### A crystal with a set degree of spin polarisation near the Fermi level among crystals that contain copper

This search looks for a degree of spin polarisation near the Fermi level of 28.9 %, within 4.0 %, among 10 crystals that contain copper, calculating one candidate at a time with LDA in GPAW 26.7.0.

From earlier calculations, the candidates have the following mean nearest-neighbour distances:

| candidate | mean nearest-neighbour distance (Å) |
|---|---|
| CoCu2 (fluorite) | 2.318 |
| NiCu (P3m1) | 2.431 |
| Mg2CuO3 (P-3m1) | 2.072 |
| CoCu (NiAs type) | 2.432 |
| FeCu (P4/mmm) | 2.423 |
| CrCu5 (Cmmm) | 2.496 |
| RbInCuN2 (P-4m2) | 2.290 |
| MnAlCu2 (Heusler) | 2.497 |
| Cu2Cl3 (R-3c) | 2.368 |
| Cu2GeSnO6 (R3) | 1.940 |

In earlier results for crystals that contain copper, those with a larger mean nearest-neighbour distance mostly have a lower degree of spin polarisation near the Fermi level. The choice of candidate follows this trend.

First calculated is MnAlCu2: 9.0 %. This is too low, so the next candidate has a smaller mean nearest-neighbour distance: Cu2Cl3, at 2.368 Å. It gives 28.8 %. This crystal fits the target, and no further candidates are needed.